**Tuning the density of ZrHfO4 (P-4m2) through the biaxial strain in the (001) plane**

Which biaxial strain in the (001) plane puts the density of ZrHfO4 (P-4m2) at 8.1 g/cm³, allowing 0.1 g/cm³ either way? Runs with PET-OMAD-S in UPET 0.3.1 provide the answer. The calculations could be run only at -1.2, 0, +1.2 and +2.4 %.

A first run at -1.2 % returns 8.6 g/cm³.
So far the value is too high. Physics tells us that stretching a crystal usually lowers its density. That points the search toward +1.2 %. The run there gives 8.3 g/cm³.
By a linear estimate, the target lies near +2.8 %. The next run uses the closest setting, +2.4 %. It returns 8.1 g/cm³.
That counts as a match for 8.1 g/cm³. The search stops after three runs.